**Finding a target ionisation energy among films with (10-11) faces**

Goal: which of 12 films with (10-11) faces has an ionisation energy of 3.617 eV, within 0.100 eV? Ionisation energy calculated one candidate at a time, with r2SCAN in VASP. Relaxation was done separately, with PBEsol. Earlier calculations give the band gap of each candidate. They are listed below.

| candidate | crystal structure | film | band gap (eV) |
|---|---|---|---|
| La2O3(10-11) | P-3m1 | 11.8 Å | 1.3 |
| B6As(10-11) | R-3m | 9.7 Å | 0.3 |
| Ge(10-11) | P6_3/mmc | 7.7 Å, H-capped | 1.2 |
| GaInO3(10-11) | R-3 | 8.6 Å | 1.7 |
| TeS2(10-11) | – | 10 Å, S at the surface | 0.5 |
| MgGeO3(10-11) | R-3 | 8.2 Å | 2.9 |
| TeSe2(10-11) | – | 10 Å, Se at the surface | 0.3 |
| SrAl2Si2(10-11) | P-3m1 | 6.5 Å | 0.2 |
| Si(10-11) | P6_3/mmc | 10.3 Å, H-capped | 1.1 |
| TiZnO3(10-11) | R-3 | 8.4 Å | 3.1 |
| Li2ZrN2(10-11) | P-3m1 | 10.0 Å | 1.6 |
| TiO2(10-11) | P6_222 | 7.8 Å | 3.9 |

Among films with (10-11) faces, earlier results link a larger band gap to a higher ionisation energy in most cases. The choice follows this.

MgGeO3(10-11) first. Result: 6.155 eV.

The value is too high. With a smaller band gap of 1.1 eV, Si(10-11) is next and gives 4.764 eV.

Over target, so smaller band gap next. Candidate B6As(10-11), band gap 0.3 eV. Result: 5.610 eV.

B6As(10-11) moved away from the target, against the rule of thumb. So band gap is not all that counts. Search continues. Over target, so smaller band gap next. Candidate SrAl2Si2(10-11), band gap 0.2 eV. Result: 3.588 eV.

That matches the target of 3.617 eV. This is the crystal we looked for.